**Adjusting biaxial strain in the (100) plane to set the mean nearest-neighbour distance of AuPdBi8 (C222)**

The aim is to find the biaxial strain in the (100) plane at which the mean nearest-neighbour distance of AuPdBi8 (C222) equals 2.9658 Å to within 0.0020 Å. Calculations were performed with PET-OMat-S in UPET 0.3.1. The computed settings are restricted to -3, -2, -1 and 0 %.

Starting at 0 %, the calculation gives 2.9741 Å.

The result is too high. The side of the next step is fixed by the fact that stretching a crystal usually moves its atoms apart, and the run at -1 % gave 2.9652 Å.

The deviation from the target of 2.9658 Å is within the tolerance, and the search ends after two runs.